## Search over biaxial strain in the (100) plane for a chosen mean nearest-neighbour distance of MgZn3O4 (Cm)

The task is to find the biaxial strain in the (100) plane at which the mean nearest-neighbour distance of MgZn3O4 (Cm) reaches 1.965 Å, within 0.002 Å. Calculations with PET-OMAD-S in UPET 0.3.1 answer this. Calculations are available only at -4.5, -3, -1.5 and 0 %.

A first calculation at -1.5 % yields 1.958 Å. A result that is too low calls for a change of setting. The change is chosen because stretching a crystal usually moves its atoms apart. 0 % is taken next. It yields 1.969 Å. Between -1.5 % and 0 % there is no further setting. Their results enclose the target of 1.965 Å. Neither lies within the tolerance. 0 % is closest, with 1.969 Å. The target would be reached at about -0.5 % on a straight line.